Our task is to find the pressure at which Na2TaNbO6 (Pmm2) has a density of 5.58 g/cm³, within 0.02 g/cm³. Calculations with SevenNet-0, run in SevenNet 0.13.0, will answer it. Only the settings 0, 3, 6, 9 and 12 GPa are open to calculation, and no values in between can be tried.

We begin at 0 GPa and obtain 5.36 g/cm³. So far the value is too low. Physics gives a clear hint here: pressure raises the density. Following that hint, we move to 3 GPa and obtain 5.47 g/cm³. Drawing a straight line through the last two results, we expect the target at roughly 6.0 GPa. We run at 6 GPa, the closest available setting, and obtain 5.57 g/cm³. This is within the tolerance, and the search ends here after three runs.

The following table summarizes each run described so far, keeping the order in which they were made.

| pressure (GPa) | density (g/cm³) |
|---|---|
| 0 | 5.36 |
| 3 | 5.47 |
| 6 | 5.57 |